At which biaxial strain in the (010) plane does GaInSbAs (Cm) have a volume per atom of 29.988 Å³? We accept a deviation of 0.060 Å³. The calculations use PBEsol in SIESTA. You can run the calculation at 0, +1, +2 and +3 %, but at no other setting.

At 0 %, the first run gives 28.734 Å³. With +2 % we get 29.533 Å³. We chose this setting because the last value was too low and stretching a crystal usually gives it more volume. We draw a straight line through the last two results. It meets the target at about +3.1 %. We run at +3 %, the closest setting we have, and get 29.965 Å³. We are close enough to 29.988 Å³ now, so we stop. In total we made three runs.